Band gap across crystals that contain zinc: search for a target value

Goal: a band gap of 0.7 eV (tolerance 0.1 eV) among 11 crystals that contain zinc. Method: LDA in GPAW, one candidate per run. All structures used here had first been relaxed with PBE. For every candidate, the mean atomic mass was known beforehand. It is listed below.

```
candidate   structure  mean atomic mass (u)
Zn2GeAsP         P4mm                    62
Zn2GeO3          P3m1                    42
Zn5BeO6          P31m                    36
Ca2Zn2SeS3       P3m1                    48
Zn6SiGeO2        Imm2                    52
ZnCdTe2          P3m1                   108
ZnIn2O4        spinel                    51
ZnCO3            R-3c                    25
Zn2CdNi        P4/mmm                    75
ZnO          P4_2/mnm                    41
ZnSnF6             Pm                    37
```

Among crystals that contain zinc, earlier results indicate that a higher mean atomic mass usually comes with a smaller band gap. This tells me which candidate to try.

I started with Zn6SiGeO2 and obtained 0.0 eV. Since the value falls short of the target, I took Zn5BeO6, whose mean atomic mass is lower at 36 u. The result was 1.2 eV. From a straight line through the last two results, the target lies at a mean atomic mass of about 43 u. The run for Zn2GeO3, the nearest remaining candidate at 42 u, gave 0.6 eV. This is the crystal the search was meant to find, and no further candidates need checking.